This exercise looks for a mean nearest-neighbour distance of 2.838 Å, within 0.030 Å, among 14 crystals of three elements. Candidates are run one after the other with PBE in the unnamed plane-wave code. Below, the candidates are listed with their known mean atomic mass.

| candidate | structure | mean atomic mass (u) |
|---|---|---|
| BaEuO2 | P4/mmm | 80.3 |
| GaInO3 | R3m | 46.5 |
| CuAgSn8 | C222 | 112.1 |
| Cu3HgC | Pm-3m | 80.6 |
| La2Si2O7 | Fd-3m | 40.5 |
| SrPbCl4 | R-3m | 72.8 |
| Co3RuSi8 | R-3m | 41.9 |
| NbWO4 | Cmmm | 56.8 |
| KTaO3 | cubic perovskite | 53.6 |
| Ga3As2P | P3m1 | 65.0 |
| ZrGeN2 | R-3m | 48.0 |
| ZnGaCu2 | P4/mmm | 65.5 |
| Pt4Bi3Sb5 | R3 | 168.0 |
| Nb4VN5 | C2/m | 49.3 |

Within crystals of three elements, earlier results show that the mean nearest-neighbour distance is mostly larger when the mean atomic mass is higher. Candidates are chosen with this in mind.

The first candidate is ZnGaCu2. Its mean nearest-neighbour distance comes out as 2.617 Å. Since the value is below the target, the next choice is BaEuO2, whose mean atomic mass is higher at 80.3 u. The result is 2.673 Å. A straight line through the last two results puts the target at a mean atomic mass of about 123.9 u. Of those left, CuAgSn8 comes nearest (112.1 u), and it gives 2.817 Å. This is the crystal the search was looking for.